Target: a maximum zone-centre phonon frequency without LO shift of 713.2 cm⁻¹, within 30.0 cm⁻¹. Candidates: 14 crystals that contain niobium. Method: SevenNet-0 in SevenNet 0.13.0, one candidate at a time. The following table gives the known mean nearest-neighbour distance of the candidates. All values are from earlier calculations.

| candidate | structure | mean nearest-neighbour distance (Å) |
|---|---|---|
| NbInPb2O6 | Amm2 | 2.057 |
| Ta2Nb3C2N3 | Amm2 | 2.250 |
| NbSi7C8 | Cm | 1.901 |
| Ta2NbN3 | Amm2 | 2.227 |
| Ti4NbN5 | R-3m | 2.135 |
| NbCu | R-3m | 2.766 |
| TiNbFe4 | F-43m | 2.524 |
| TaNbO4 | Pmn2_1 | 2.004 |
| Ta2NbGe6 | C222 | 2.684 |
| HfNb2N3 | Immm | 2.190 |
| NbW2CN2 | P3m1 | 2.156 |
| TaNbCo4 | P-6m2 | 2.504 |
| NbSiC | P4/nmm | 2.002 |
| Nb6GaPt | Pm-3 | 2.673 |

Among crystals that contain niobium, a larger mean nearest-neighbour distance mostly goes with a lower maximum zone-centre phonon frequency without LO shift. Earlier results show this, and the search uses it.

The search begins with TaNbCo4, which gives 300.1 cm⁻¹. This falls short. The next candidate, NbSiC, has a smaller mean nearest-neighbour distance of 2.002 Å. Its result is 698.7 cm⁻¹. This is the crystal the search looked for.